# Picking a crystal by its minimum direct gap from crystals that contain tellurium

Among 9 crystals that contain tellurium, which one has a minimum direct gap of 1.691 eV, within 0.070 eV? I find out with PBEsol+U calculations in VASP, one crystal at a time. All calculations start from structures relaxed with another method, PBEsol. The following table gives the known mean atomic mass of every candidate.

| candidate | structure | mean atomic mass (u) |
|---|---|---|
| Li2Cu2TeO6 | C2/m | 33 |
| Zn5Te4Se | I-4 | 92 |
| Cu2Ag2TeO6 | C2/m | 51 |
| MgZnHgTe3 | Imm2 | 112 |
| Zn2Cd2Te3S | Cm | 96 |
| Zn5Te3Se2 | R3m | 87 |
| Zn4Te2SeS | Amm2 | 78 |
| Mg4Te2SeS | Amm2 | 58 |
| Na2Cu2TeO6 | C2/m | 36 |

Among crystals that contain tellurium, earlier results show that a higher mean atomic mass mostly comes with a smaller minimum direct gap. So I use the mean atomic mass to decide which candidate to try.

I start with Li2Cu2TeO6. The calculation gives 2.615 eV.

The result is above the target. I therefore choose Mg4Te2SeS, with a higher mean atomic mass of 58 u, and get 1.715 eV.

So this crystal is the one I wanted, and I stop here.